Calculations with PBE (unnamed code) were run on one candidate after the other to find which of 11 crystals of space group Imm2 has a density of 7.206 g/cm³, with a tolerance of 0.200 g/cm³.

The mean atomic mass is already known for every candidate and is listed below.

```
candidate  mean atomic mass (u)
AlGa2P3                    43.2
Al5AsP4                    33.4
GaIn2As3                   87.4
CsTlClF2                   82.1
Zn5TeSe3S                  72.3
Cd5TeSe3S                  95.9
TaNbAsP                    94.9
Zn3Cd2O5                   50.1
ScInTeS2                   70.3
Hg5TeSe3S                 140.0
BaMnPbSb                  130.3
```

Since, for crystals of space group Imm2, a higher mean atomic mass has mostly been found together with a higher density, this trend served as a guide for the choice.

First in line is Cd5TeSe3S, yielding 5.277 g/cm³. Since the value falls short, a candidate with a higher mean atomic mass comes next. That is BaMnPbSb (130.3 u), which gives 6.800 g/cm³. From a straight line through the two most recent results, the target corresponds to a mean atomic mass of roughly 139.5 u. The nearest remaining candidate, Hg5TeSe3S (140.0 u), gives 7.485 g/cm³. At the end of the search, no candidate matched. The results so far, combined with the rule that guided the selection, narrow the expected mean atomic mass to values between 130.3 u and 140.0 u. No candidate left untried falls within these bounds. The closest result, 7.485 g/cm³, was obtained for Hg5TeSe3S over three runs in total.